This search looks for the pressure at which the volume per atom of TaSi (P6_3/mmc) hits 20.68 Å³ to within 0.04 Å³, using PBE as implemented in Quantum ESPRESSO. Runs are possible only at 0, 1.5, 3 and 4.5 GPa.

A first calculation at 0 GPa yields 20.92 Å³.

Our last value was too high, and since pressure lowers the volume per atom, we know where to look next. The run at 3 GPa gives 20.43 Å³.

A linear estimate from the last two runs points to about 1.5 GPa. We run at the closest available setting, 1.5 GPa, and get 20.67 Å³.

This is within the tolerance, and the search is complete after three runs.